**Searching crystals of space group R3m that contain tellurium for a target lattice parameter a**

We search 10 crystals of space group R3m that contain tellurium for a lattice parameter a of 4.1737 Å, with a tolerance of 0.0200 Å. Candidates are calculated one by one using rev-vdW-DF2 in CP2K.

The mean atomic mass of every candidate is already known and is listed below.

```
candidate    mean atomic mass (u)
SnPb2Sb2Te6                140.20
Al2TeC                      48.39
Zn2TeS                      72.60
Ga2TeSe2                    85.00
As2Te2S                     87.42
GeBiSbTe4                  130.54
ScGeBiTe4                  119.57
ScSbTeSe2                   90.45
InSb3Te3Se3                109.98
GaGeSbTe4                  110.64
```

The search is guided by earlier results for crystals of space group R3m that contain tellurium: where the mean atomic mass is higher, the lattice parameter a is mostly larger too. For ScGeBiTe4, the first candidate, the calculation gives 4.2840 Å. The value is too high. GaGeSbTe4, with a lower mean atomic mass of 110.64 u, comes next and gives 4.1693 Å. This crystal meets the target of 4.1737 Å, and the search stops here.